This record asks which of 11 crystals of space group P2/c has a formation energy of -1.3707 eV/atom, to within 0.0800 eV/atom. The formation energy is calculated for one candidate at a time with r2SCAN+D3(BJ) in VASP.

Each candidate's mean atomic mass, known in advance, is as follows.

```
candidate,mean atomic mass (u)
Hg2SO4,71
Zn2SO4,32
Cu2SO4,32
HfBr4,100
H8C13S,9
Cd2SO4,46
TeH8C13,13
ZrBr4,82
HfCl4,64
SnCl4,52
ZrCl4,47
```

For crystals of space group P2/c, earlier results link a higher mean atomic mass to a lower formation energy in most cases, so candidates were chosen with this in mind.

A first calculation for ZrBr4 returns -1.8229 eV/atom.

With the result too low, the next choice is HfCl4, which has a lower mean atomic mass (64 u). The calculation gives -2.1605 eV/atom.

The rule of thumb fails for HfCl4: its result is further from the target than before. Mean atomic mass therefore cannot be the only factor, and the search continues. To bring the value up, a candidate with a lower mean atomic mass is needed. Zn2SO4, whose mean atomic mass is 32 u, gives -1.3326 eV/atom.

Zn2SO4 meets the target with -1.3326 eV/atom, after three runs.